We look for a crystal among 12 films with (110) faces that contain tellurium whose electron affinity is 2.6 eV, to within 0.1 eV. Each candidate is calculated in turn with PBE, using VASP. Before these calculations, all structures were relaxed with PBEsol.

Previous calculations have established the band gap of each candidate. These values are collected here.

| candidate | crystal structure | film | band gap (eV) |
|---|---|---|---|
| CdTe(110) | zinc blende | 18.4 Å | 1.175 |
| SrPbTe2(110) | – | 9 Å, Pb at the surface | 0.810 |
| Pb5Te4Se(110) | I4/mmm | 12.8 Å | 0.933 |
| HgTe(110) | zinc blende | 6.9 Å | 0.762 |
| Ge2Sb2Te5(110) | P-1 | 10.1 Å | 0.249 |
| BaSrTe2(110) | – | 9 Å, Ba at the surface | 1.530 |
| InCuTe2(110) | I-42d | 8.7 Å | 0.816 |
| SrTe(110) | – | 9 Å, Sr at the surface | 1.691 |
| GaAgTe2(110) | I-42d | 8.9 Å | 1.238 |
| CaTe(110) | – | 9 Å, Ca at the surface | 1.580 |
| SrZnTe2(110) | – | 9 Å, Zn at the surface | 0.197 |
| PbTe(110) | rock salt | 11.5 Å | 0.272 |

Since earlier results for films with (110) faces that contain tellurium show that a larger band gap mostly goes with a smaller electron affinity, the band gap serves as a guide in this search.

We start with PbTe(110), which gives 4.2 eV. That is above the target, so we choose GaAgTe2(110), whose band gap of 1.238 eV is larger. It gives 3.9 eV. Since the value is too high, the next candidate is SrTe(110), with a larger band gap of 1.691 eV. Its result is 2.5 eV. After three runs, SrTe(110) gives 2.5 eV and satisfies the target of 2.6 eV.